# Picking one of the crystals of four elements to match a Young's modulus

Question: which of 16 crystals of four elements has a Young's modulus of 164.5 GPa, within 8.0 GPa? Young's modulus was calculated one candidate at a time with SevenNet-l3i5+D3(BJ) in SevenNet.

The volume per atom of each candidate is known from earlier calculations:

```
candidate            volume per atom (Å³)
HfTiPb2O6 (Fm-3m)                   13.14
WMoTeSe3 (C2/m)                     20.93
Zn2AlAgS4 (I-42m)                   20.19
Al4TeSeS2 (P3m1)                    24.79
In7As3P3N (Imm2)                    24.92
Ba3SrSn4O8 (P1)                     19.21
BaZrSi2O7 (Imma)                    10.77
BaSrZr2O6 (Pmm2)                    14.87
MgZn2CdO4 (Pm)                      13.13
Ba2SrZr3O9 (P4/mmm)                 14.95
SiGe2SnO8 (Immm)                     9.82
Mg2ZnHgSe4 (Cm)                     26.00
CeCuSnH (P-3m1)                     17.34
W3MoTe2Se6 (Pm)                     21.20
CeCuGeH (P-3m1)                     15.37
Zn2AlIn3O8 (R-3m)                   12.19
```

Among crystals of four elements, a larger volume per atom has mostly gone with a lower Young's modulus in earlier results, so the search uses that.

The first run, for Ba3SrSn4O8, gives 58.4 GPa. Since the value is too low, a smaller volume per atom is needed. Zn2AlIn3O8, with 12.19 Å³, gives 167.8 GPa. Zn2AlIn3O8 is on target at 167.8 GPa. That took two runs.